Which biaxial strain in the (0001) plane gives WMoSe4 (P-6m2) a mean nearest-neighbour distance of 2.5340 Å, to a tolerance of 0.0010 Å? Runs with PBE+D3(BJ) in VASP 6.6.1 settle the question. Calculations are available at the following settings only: -1.6, -0.8, 0, +0.8 and +1.6 %.

At 0 %, the starting point, the result is 2.5320 Å. The value so far is too low. Since stretching a crystal usually moves its atoms apart, the next setting is +0.8 %, which gives 2.5370 Å. The target of 2.5340 Å lies between the results for 0 % and +0.8 %, which are neighbouring settings, but neither falls within the tolerance. The closer of the two is 0 %, at 2.5320 Å. A linear interpolation between them reaches the target at about +0.32 %.